At which biaxial strain in the (0001) plane does the density of GeTe (R3m) reach 6.33 g/cm³, within 0.01 g/cm³? We answer this with calculations using PBEsol in GPAW. Only a fixed set of settings is available. These are -1.6, -0.8, 0, +0.8 and +1.6 %.

At 0 %, the first run gives 6.38 g/cm³. The result so far is too high. We know that stretching a crystal usually lowers its density. So the next run uses +0.8 %. It gives 6.33 g/cm³. This value is close enough to the target. No further runs are needed.